For W2MoSi6 (C222), the aim is to find the biaxial strain in the (001) plane at which the mean nearest-neighbour distance comes to 2.5709 Å within 0.0006 Å. Calculations with PBE, carried out in GPAW, settle the matter. It should be kept in mind that the available settings are restricted to -1, -0.5, 0, +0.5 and +1 %, and no calculation can be performed between or beyond them.

At 0 %, the starting point, the result is 2.5739 Å.

The value is above the target, and a single run leaves open which way to go. A further run is therefore made at +0.5 %, with the result 2.5711 Å. The result falls within the tolerance of the target, and the search is complete after two runs.